Screening crystals that contain zinc by elastic constant C44

Among 10 crystals that contain zinc, we look for one with an elastic constant C44 of 33.84 GPa, to within 3.00 GPa. Each candidate is calculated in turn, with PBEsol in VASP. The table lists the volume per atom of each candidate, as known from earlier calculations.

```
candidate          volume per atom (Å³)
Zn3CdTe3Se (P3m1)                 28.03
ZnInPS (R3m)                      22.56
MgZnS2 (P-4m2)                    20.84
Zn3CdSe3S (R3m)                   22.93
ZrZnIr2 (Heusler)                 15.41
TiZnNi2 (Heusler)                 12.14
Ca2ZnWO6 (Fm-3m)                  12.02
Zn2TeSe (P-4m2)                   25.12
Zn3CdS4 (P-43m)                   20.56
MgZn5O6 (P31m)                    11.86
```

The choice is guided by earlier results for crystals that contain zinc, in which those with a larger volume per atom mostly have a lower elastic constant C44.

Starting with ZnInPS, we get 27.16 GPa. That is too low, so next we take a crystal with a smaller volume per atom: MgZnS2, whose volume per atom is 20.84 Å³. It gives 32.82 GPa. This is the crystal we were looking for, found after two runs.